### Search over strain along the line at right angles to a shortest lattice vector under uniaxial stress for a target minimum optical phonon frequency of Pb2SeS (single layer)

Runs with PBE in the unnamed plane-wave code were carried out on Pb2SeS (single layer) to find the strain along the line at right angles to a shortest lattice vector under uniaxial stress that gives a minimum optical phonon frequency of 35.29 cm⁻¹, within 0.90 cm⁻¹. Only the settings -1, 0, +1 and +2 % are available for the runs.

A first run was made at 0 %, giving 30.05 cm⁻¹. This value is too low, and from a single run the direction of the correction cannot be told, so a second run was made at +1 %. It gave 34.73 cm⁻¹. The value is accepted, since it falls within the tolerance of the target. The search ends after two runs.